Searching crystals of space group P1 that contain phosphorus for a crystal with a given band gap

Our aim is a crystal with a band gap of 0.73 eV, within 0.10 eV, among 12 crystals of space group P1 that contain phosphorus. We calculate candidates one after the other with HSE06@PBE in GPAW. These calculations start from structures that we relax beforehand with r2SCAN. For every candidate, the mean atomic mass is known in advance. The table lists it.

| candidate | mean atomic mass (u) |
|---|---|
| Ga6In2SbAsP6 | 64 |
| Al2Ga4As3P3 | 54 |
| Al2Ga4As5P | 62 |
| Ga4In2SbAs3P2 | 76 |
| Si5Ge7P16 | 41 |
| AlGa3InBP6 | 46 |
| AlIn3P2O10 | 37 |
| Cs3P2Br4Cl5 | 68 |
| Al2Ga4AsP5 | 47 |
| Al3InP2O10 | 26 |
| AlInPO5 | 32 |
| Ga4In2Sb3AsP2 | 84 |

Among crystals of space group P1 that contain phosphorus, a higher mean atomic mass mostly goes with a smaller band gap, according to earlier results. The search uses this to pick candidates.

First we calculate Al2Ga4AsP5 and obtain 2.22 eV. We are above the target and move to a higher mean atomic mass: Cs3P2Br4Cl5, at 68 u, yields 2.65 eV. Cs3P2Br4Cl5 does not follow the rule of thumb: its result moves away from the target. Other factors besides mean atomic mass play a part, and we keep searching. We are above the target and move to a higher mean atomic mass: Ga4In2Sb3AsP2, at 84 u, yields 0.69 eV. The result identifies this crystal as the one sought, which completes the search.